Which of 9 crystals that contain manganese has a mean nearest-neighbour distance of 1.8614 Å, within 0.0300 Å? I calculate the mean nearest-neighbour distance with PBE+D3(BJ) in GPAW, one candidate at a time.

The mean atomic mass of each candidate is already known and is listed below.

```
candidate          mean atomic mass (u)
NbMnS4 (P-6m2)                       46
MnCl2 (P4_2/nmc)                     42
MgMnPCl (R3m)                        36
MnCo2O6 (C2/m)                       30
Mn5SbO12 (C2/m)                      33
NbMnW2S8 (P3m1)                      64
Mn2Sb2Te5 (P-3m1)                   110
MnCdAsCl (P-6m2)                     69
MnZnPCl (R3m)                        47
```

Among crystals that contain manganese, a higher mean atomic mass mostly goes with a larger mean nearest-neighbour distance, as earlier results show. This tells me which candidate to try.

1. I start with Mn5SbO12, whose mean nearest-neighbour distance comes out as 1.9428 Å.
2. That is too high, so I turn to a crystal with a lower mean atomic mass: MnCo2O6, whose mean atomic mass is 30 u. It gives 1.8817 Å.

This is the crystal I was looking for, so the search ends here.